Target: density of Ba2HfTiO6 (Pmm2) equal to 7.62 g/cm³ (tolerance 0.02 g/cm³). Varied: biaxial strain in the (001) plane. Method: LDA, VASP. Runs exist for -1.2, 0, +1.2 and +2.4 % only. Other settings are not covered.

At 0 %, the first calculation yields 7.51 g/cm³. Value so far: too low. Physically, stretching a crystal usually lowers its density. The search therefore moves to -1.2 %, with the result 7.63 g/cm³.

This is within the tolerance, and the search ends. An exact value of 7.62 g/cm³ corresponds, by interpolation, to about -1.10 %.